I looked for the share of Se replaced by S that brings the lattice parameter a of Ga2TeSe (single layer) to 3.908 Å, within 0.004 Å, using MACE-MPA-0 in MACE and trying one setting after another. Runs are possible only at 0, 33.3, 66.7 and 100 %, so that is the set of settings to choose from.

My starting point was 0 %, and the result there was 3.988 Å. Since the starting run sat at the extreme end of the range and its result was already too high, the search could only move the other way. I tried 33.3 % next and got 3.967 Å. That step went the right way but not far enough, so I went further on to 66.7 %, which gave 3.938 Å. Since the last step helped but did not go far enough, I pushed on to 100 %, where the result was 3.910 Å. Since this lies within the tolerance, the search was complete after four runs.